A search among films that contain aluminium for a crystal with a given electron affinity

The electron affinity of 12 films that contain aluminium is to be calculated with PBE+D3(BJ) in SIESTA, one candidate at a time, until one meets 2.130 eV within 0.060 eV. The crystal structures used here had been relaxed beforehand with a different method, PBEsol. The band gap of each candidate is known from earlier calculations and is listed in the following table.

| candidate | crystal structure | film | band gap (eV) |
|---|---|---|---|
| Al4AsP3(010) | Cm | 5.9 Å | 0.3 |
| AlIn2Sb3(100) | I-4m2 | 4.5 Å | 1.2 |
| Al2GaSb3(11-20) | – | 9 Å, Sb at the surface | 0.7 |
| Al2GaAs3(100) | I-4m2 | 8.0 Å | 1.1 |
| AlP(10-10) | wurtzite | 6.7 Å | 1.8 |
| AlGa2As3(100) | Imm2 | 6.0 Å | 0.3 |
| AlInCu2O4(10-10) | P-3m1 | 5.3 Å | 0.8 |
| Al4Ga2Bi3Sb3(11-20) | – | 9 Å, Bi at the surface | 0.5 |
| Al5Sb4As(11-20) | R3m | 8.6 Å | 0.8 |
| GaAlAs2(11-20) | P3m1 | 8.0 Å | 1.5 |
| GaAlN2(110) | P4/mmm | 4.1 Å | 1.2 |
| LiAlO2(11-20) | R-3m | 14.0 Å | 3.7 |

Previous results for films that contain aluminium suggest that their electron affinity mostly falls as the band gap rises, being smaller where the band gap is larger. This relation guided which candidates were tried.

For the first candidate, GaAlN2(110), the calculation gives 3.196 eV. With the result too high, the search moves to GaAlAs2(11-20), whose band gap of 1.5 eV is larger, and obtains 3.766 eV. Against the rule of thumb, the step to GaAlAs2(11-20) moved the result away from the target. The band gap is therefore not all that matters, and we carry on. To bring the result down, we choose a crystal with a larger band gap, LiAlO2(11-20) at 3.7 eV, which gives 2.121 eV. The search thus ends with this crystal as the one that was sought.